The task is to find the share of Cl replaced by Br at which the lattice parameter c of Mn2As3P2Cl3 (P31m) reaches 5.5325 Å, within 0.0020 Å. This is answered by calculations with rev-vdW-DF2 in VASP 6.6.1. Calculations can be carried out only at the following settings: 0, 33.3, 66.7 and 100 %.

Starting at 33.3 %, the calculation gives 5.5584 Å.

As the value exceeds the target and one point gives no direction, a second calculation is carried out at 100 %. It yields 5.5740 Å.

The result moved away from the target. The next run is therefore made at 0 %, on the other side, and gives 5.5333 Å.

This is within the tolerance, and the search ends here.

The following table records each of the runs described above, in the order in which they were made.

```json
[
  {"share replaced (%)": 33.3, "c (Å)": 5.5584},
  {"share replaced (%)": 100, "c (Å)": 5.5740},
  {"share replaced (%)": 0, "c (Å)": 5.5333}
]
```